Finding the biaxial strain in the (111) plane that gives CsHgF3 (cubic perovskite) a target density

Target: a density of 6.731 g/cm³ for CsHgF3 (cubic perovskite), within 0.009 g/cm³. I vary the biaxial strain in the (111) plane and calculate with r2SCAN, using VASP. Only -3.6, -2.4, -1.2 and 0 % can be computed, so I stay with those.

Starting point -2.4 %. Result: 6.789 g/cm³. The value so far is too high. Since stretching a crystal usually lowers its density, I moved to -1.2 %, which gave 6.732 g/cm³. That meets the target: -1.2 %, with 6.732 g/cm³.